The share of Ge replaced by C needed for a set lattice parameter a of Si3Ge5 (P3m1)

For Si3Ge5 (P3m1), find the share of Ge replaced by C that gives a lattice parameter a of 2.9880 Å, within 0.0500 Å. Method GFN1-xTB, program tblite 0.8.0. Only 0, 20, 80 and 100 % are available as settings.

Beginning at 80 %: 3.1832 Å. Above target, direction unknown. Second run at 100 %: 3.0225 Å. That meets the target of 2.9880 Å within tolerance after two runs. Search complete.